We are looking for a Debye temperature of 100.9 K, within 20.0 K, among 10 crystals of space group F-43m. The Debye temperature is calculated for one crystal at a time, with PBEsol in VASP.

For each candidate, the mean nearest-neighbour distance is known from earlier calculations and is shown in the table.

\begin{tabular}{lr}
\hline
candidate & mean nearest-neighbour distance (Å) \\
\hline
Zr5SiN8 & 2.01 \\
ZnAl4CdO8 & 1.94 \\
AlNiRhRu & 2.54 \\
CsRbZrI6 & 3.12 \\
SrMgFeH6 & 1.77 \\
ZnIn4CdO8 & 2.13 \\
Be5Pd & 2.22 \\
ZnGa4CdO8 & 2.00 \\
RbKPtI6 & 2.95 \\
NbFeCoSi & 2.51 \\
\hline
\end{tabular}

To choose the next candidate, we use a trend from earlier results for crystals of space group F-43m: where the mean nearest-neighbour distance is larger, the Debye temperature is mostly lower.

First up is ZnGa4CdO8, with a result of 480.5 K. Since the result exceeds the target, the next candidate has a larger mean nearest-neighbour distance. This is RbKPtI6 (2.95 Å), which gives 103.1 K. This crystal meets the target, and we have found it after two runs.